The volume per atom of ScZnAlC2 (P-4m2) as a function of pressure, and where it hits the target

We look for the pressure that brings the volume per atom of ScZnAlC2 (P-4m2) to 12.51 Å³, within 0.05 Å³, calculating each setting with PBEsol in VASP 6.6.1. The settings available for the runs are 0, 4, 8 and 12 GPa, and no others.

First setting: 0 GPa. Result: 13.21 Å³. Because pressure lowers the volume per atom and the current value is too high, the next setting to try is 4 GPa. This yields 12.81 Å³.

A straight line through the last two runs reaches the target at about 7.0 GPa. The nearest available setting is 8 GPa, which gives 12.48 Å³. The value lies within the tolerance of the target, so no further runs are needed.